### Setting biaxial strain in its plane so that WMoS4 (single layer) has the wanted mean nearest-neighbour distance

Question: at which biaxial strain in its plane does the mean nearest-neighbour distance of WMoS4 (single layer) reach 2.3869 Å, within 0.0009 Å? Answered with LDA calculations in VASP 6.6.1. Runs are limited to 0, +0.75, +1.5 and +2.25 %.

Starting at 0 %, the result is 2.3847 Å. Current value: too low. It is known that stretching a crystal usually moves its atoms apart. This points to +0.75 % as the next setting, and it gives 2.3892 Å. The target of 2.3869 Å falls between the results of two adjacent settings, 0 % and +0.75 %. Both miss the tolerance, so the search stops without a match. The best available is 0 % at 2.3847 Å. A linear estimate places the target at about +0.37 %.